We search 9 crystals that contain aluminium for a crystal with a minimum direct gap of 7.309 eV, accepting deviations up to 0.200 eV. Each candidate is calculated separately with MS2 in VASP 6.6.1.

To guide the search, we use the mean atomic mass, which is known for each candidate and is shown below.

```
candidate   structure  mean atomic mass (u)
ScAl2In2N5        R3m                 39.86
Al2InSb2As       P3m1                 81.20
LiAlO2           R-3m                 16.48
Sr2TaAlO6       Fm-3m                 47.92
TaAlSn2O6      P4/mmm                 54.13
GaAl3N4         P-43m                 25.84
NaAlO2           R-3m                 20.49
Al3InP3N         Pmm2                 37.84
YAlInN3          C2/m                 45.45
```

The choice of candidate follows a trend seen in earlier results for crystals that contain aluminium: where the mean atomic mass is higher, the minimum direct gap is mostly smaller. The search starts with NaAlO2, whose minimum direct gap is calculated to be 5.540 eV. To raise the value toward the target, a crystal with a lower mean atomic mass is chosen next: LiAlO2, at 16.48 u, which gives 7.261 eV. This lies within the tolerance around the target of 7.309 eV, so this crystal is the one sought, found after two runs.